The task was to find the pressure at which the minimum direct gap of Si5Ge (P3m1) reached 1.38 eV, within 0.01 eV. This was answered with calculations using PBE in Quantum ESPRESSO. Only the settings 0, 1, 2 and 3 GPa were accessible to the calculations.

We started at 0 GPa, which gave 1.34 eV.

The first result, obtained at the end of the available range, was too low. Only one direction was left to search, and 1 GPa was tried next. It gave 1.38 eV. With this result inside the tolerance, the search was complete after two runs.